**Biaxial strain in the (11-20) plane and the mean nearest-neighbour distance of MoSe2 (P6_3/mmc)**

This part of the data set records a search for the biaxial strain in the (11-20) plane that brings the mean nearest-neighbour distance of MoSe2 (P6_3/mmc) to 2.514 Å, to within 0.001 Å, using calculations with LDA in SIESTA. The settings available for runs are -3, -1.5, 0, +1.5 and +3 %, and each run uses exactly one of them.

At 0 %, the starting point, the calculation yields 2.528 Å.

The value so far was too high, and since stretching a crystal usually moves its atoms apart, the search moved to -1.5 %, which gave 2.514 Å. As this lies within the tolerance of the target, the search ended at this point.